The biaxial strain in the (001) plane at which the mean nearest-neighbour distance of SrRuO3 (Imma) reaches 2.0972 Å, within 0.0005 Å, is sought. It is determined by calculations with PET-OMat-S in UPET. The available settings are restricted to -0.75, 0, +0.75 and +1.5 %.

The search is begun at 0 %, where 2.1012 Å is found.

A value that is too high has been obtained up to this point. Given that stretching a crystal usually moves its atoms apart, the next run is made at −0.75 %. The result is 2.0973 Å. With 2.0973 Å at −0.75 %, the result lies within the tolerance, and the search ends after two runs.